Here the search is over 11 crystals of space group P4/mmm for an elastic constant C11 of 81 GPa, allowing 10 GPa. The calculations are done one at a time with MACE-MPA-0 in MACE.

Here is the volume per atom for each candidate, taken from earlier calculations:

| candidate | volume per atom (Å³) |
|---|---|
| ZrHf3N4 | 11.80 |
| InNi6Sn | 12.98 |
| GaInN2 | 11.53 |
| V3Cd8Pd | 19.15 |
| ZrSiN2 | 11.26 |
| InPbSe2 | 28.14 |
| HgCdSe2 | 24.24 |
| Fe2Co2N | 10.51 |
| NiCu2Ag | 13.21 |
| LuYAl2O6 | 10.00 |
| Ba2RuSnO6 | 14.15 |

For crystals of space group P4/mmm, earlier results show that those with a larger volume per atom mostly have a lower elastic constant C11. That helps decide which candidate to try next.

The first candidate is Ba2RuSnO6, with an elastic constant C11 of 230 GPa. The value is above the target. A crystal with a larger volume per atom is needed, so I took V3Cd8Pd (volume per atom of 19.15 Å³), and it gives 88 GPa. That is within tolerance, so this crystal is the answer to the search.